Which of 12 crystals that contain magnesium has an elastic constant C11 of 94.8 GPa, to within 9.0 GPa? Candidates are calculated one after another with PBEsol in VASP 6.6.1.

The formation energy of each candidate is known from earlier calculations and is listed below.

```
candidate           formation energy (eV/atom)
MgHgGe2As4 (I-4)                         -0.10
MgZn3Se2S2 (R3m)                         -0.87
MgIn2GeN4 (I-4)                          -0.34
MgAg (CsCl type)                         -0.25
MgZnGeSnO6 (R3)                          -1.94
LiMgAuSn (F-43m)                         -0.45
Mg6WTeO12 (R-3)                          -2.43
MgPb3 (Cu3Au type)                       -0.03
Y3Mg2Sn (P-3m1)                          -0.38
MgBeCdS3 (P3m1)                          -0.93
Mg2HgTe2Se (I-4m2)                       -0.70
MgZn3O4 (P4/mmm)                         -1.74
```

For crystals that contain magnesium, previous results show a tendency for the elastic constant C11 to be lower where the formation energy is higher. This is used to guide the search.

LiMgAuSn is taken as the starting candidate, and its elastic constant C11 is found to be 76.9 GPa. With the value too low, Mg2HgTe2Se is chosen next for its lower formation energy of -0.70 eV/atom. The calculation returns 65.6 GPa. The calculation for Mg2HgTe2Se does not follow the rule of thumb, as the result moves away from the target. Other factors besides the formation energy therefore play a part, and further candidates are examined. With the value too low, MgBeCdS3 is chosen next for its lower formation energy of -0.93 eV/atom. The calculation returns 89.5 GPa. The result is within the tolerance, and the search ends with this crystal.